# Sifting through crystals of space group C2 that contain selenium in pursuit of a given volume per atom

The task is to find, among 11 crystals of space group C2 that contain selenium, one with a volume per atom of 18.42 Å³, give or take 0.40 Å³. Candidates are calculated one by one with PBE in VASP. The candidates and their known values of mean atomic mass are these:

| candidate | mean atomic mass (u) |
|---|---|
| Be3CdSe4 | 57 |
| Be4Se3 | 39 |
| Se | 79 |
| Mg3CdSe4 | 63 |
| Ga2SnSe | 84 |
| LiSe4 | 65 |
| SeS | 56 |
| Zn5BeSe6 | 67 |
| Cd4SeS3 | 78 |
| InSe | 97 |
| Zn2Be3Se5 | 55 |

Among crystals of space group C2 that contain selenium, a higher mean atomic mass has usually gone hand in hand with a larger volume per atom. That pattern steers the search.

First up is Cd4SeS3: its volume per atom comes out at 27.05 Å³.

Since the value is above the target, a crystal with a lower mean atomic mass comes next. Be4Se3, whose mean atomic mass is 39 u, yields 18.19 Å³.

That settles it: this is the crystal that meets the target of 18.42 Å³.